## Selecting from crystals that contain sulfur by minimum direct gap

The question here is which of 11 crystals that contain sulfur has a minimum direct gap of 0.65 eV, within 0.08 eV. The minimum direct gap was calculated with PBE in VASP 6.6.1, for one candidate at a time. We did not relax the structures again. They had already been relaxed with LDA. We list below the mean atomic mass of all candidates, which is known beforehand.

```json
[
  {"candidate": "MgZn2S3", "structure": "Cm", "mean atomic mass (u)": 41.87},
  {"candidate": "Zr3HfS8", "structure": "P-4m2", "mean atomic mass (u)": 59.05},
  {"candidate": "NaAlSeS", "structure": "R3m", "mean atomic mass (u)": 40.25},
  {"candidate": "Pb3TeSeS", "structure": "P3m1", "mean atomic mass (u)": 143.37},
  {"candidate": "MgSnSeS", "structure": "R3m", "mean atomic mass (u)": 63.51},
  {"candidate": "Cd4HgSeS4", "structure": "I-4m2", "mean atomic mass (u)": 85.74},
  {"candidate": "SiS2", "structure": "I-42d", "mean atomic mass (u)": 30.74},
  {"candidate": "Ga2S3", "structure": "Imm2", "mean atomic mass (u)": 47.13},
  {"candidate": "Li2S3N2O3", "structure": "C2", "mean atomic mass (u)": 18.61},
  {"candidate": "PdPtSe2S2", "structure": "P2_1/c", "mean atomic mass (u)": 87.26},
  {"candidate": "AgGaS2", "structure": "I-42d", "mean atomic mass (u)": 60.43}
]
```

In earlier results for crystals that contain sulfur, the mean atomic mass and the minimum direct gap mostly move in opposite directions, so that a higher mean atomic mass goes with a smaller minimum direct gap. We use this to pick candidates.

Starting with Zr3HfS8, we obtain a minimum direct gap of 0.80 eV. This is above the target, so we turned to MgSnSeS, whose mean atomic mass of 63.51 u is higher. Its result is 0.63 eV. This crystal is the one we were looking for, and the search ends here.